Tuning the effective hole mass of WMo3S8 (Pmm2) by biaxial strain in the (010) plane

At which biaxial strain in the (010) plane does the effective hole mass of WMo3S8 (Pmm2) come to 0.66 mₑ, to within 0.01 mₑ? Calculations with PBE+D3(BJ) in GPAW are used to find out. Runs are limited to -2, -1, 0, +1 and +2 %.

A first calculation at -1 % yields 0.75 mₑ. As the value is too high and one run gives no direction, a second calculation is performed at +1 %, with the result 0.66 mₑ. This meets the target of 0.66 mₑ within the tolerance, and the search stops here.